## Dependence of the mean nearest-neighbour distance of Sc2TaNbN4 (P3m1) on biaxial strain in the (11-20) plane

The question is at which biaxial strain in the (11-20) plane the mean nearest-neighbour distance of Sc2TaNbN4 (P3m1) reaches 2.2119 Å, within 0.0020 Å. Calculations with PBE in VASP answer it. Calculations are available only at -1.2, 0, +1.2 and +2.4 %, so the answer must be chosen from these settings.

A first calculation at +2.4 % yields 2.2191 Å.
The value so far is too high. Since stretching a crystal usually moves its atoms apart, the next run uses 0 %, which gives 2.2063 Å.
The last two points, joined by a straight line, meet the target at roughly +1.0 %. The closest available setting is +1.2 %, with a result of 2.2129 Å.
This agrees with the target of 2.2119 Å within the tolerance, so the search ends after three runs.